A formation energy of -0.79 eV/atom, to within 0.03 eV/atom, is wanted from among 13 crystals of three elements. The formation energy is worked out in VASP with SCAN+rVV10, one crystal at a time. Values of mean nearest-neighbour distance for the candidates come from earlier calculations and are given below.

| candidate | structure | mean nearest-neighbour distance (Å) |
|---|---|---|
| CdSnSe2 | P4/mmm | 2.911 |
| Ge2SeS | R-3m | 2.725 |
| TiTa3Si8 | C222 | 2.527 |
| NbAl5Ir2 | I4/mmm | 2.583 |
| TaIrGe | half-Heusler | 2.565 |
| LaGaO3 | R-3c | 2.062 |
| Hf5NbC3 | P31m | 2.232 |
| In4Bi3As | P-43m | 2.759 |
| In2BiP | P-4m2 | 2.665 |
| GaGeTe3 | P-31m | 2.598 |
| Ta5NbC3 | P31m | 2.175 |
| AuPd2Sn | P4/mmm | 2.798 |
| TiCoSi | P-62m | 2.389 |

Earlier results suggest a rule for crystals of three elements. Those with a larger mean nearest-neighbour distance mostly show a higher formation energy, and the next candidate is picked accordingly. The first candidate is TiTa3Si8, with a formation energy of -0.44 eV/atom. That is too high, so next comes a crystal with a smaller mean nearest-neighbour distance: TiCoSi, at 2.389 Å. It gives -0.78 eV/atom. This crystal is the one sought. The search is complete after two runs.